The strain along [010] under uniaxial stress at which the uniaxial stress of Hf4CN3 (Cmmm) reaches 5.71 GPa, within 0.70 GPa, is determined from PET-OMat-S calculations performed with UPET. No settings other than -1.5, -0.75, +0.75 and +1.5 % were available for the calculations.

The search is started at -1.5 %, where -7.74 GPa is obtained.

+0.75 % was tried next, because the value so far was too low and more stretching needs more tensile stress. It gave 3.21 GPa.

Linear estimation based on the last two runs gives a setting of about +1.26 %. The run at +1.5 %, the closest available, results in 6.18 GPa.

The tolerance is therefore satisfied, and the search was completed after three runs.

All runs described above are listed in the table below in the order in which they were performed.

| strain (%) | uniaxial stress (GPa) |
|---|---|
| -1.5 | -7.74 |
| 0.75 | 3.21 |
| 1.5 | 6.18 |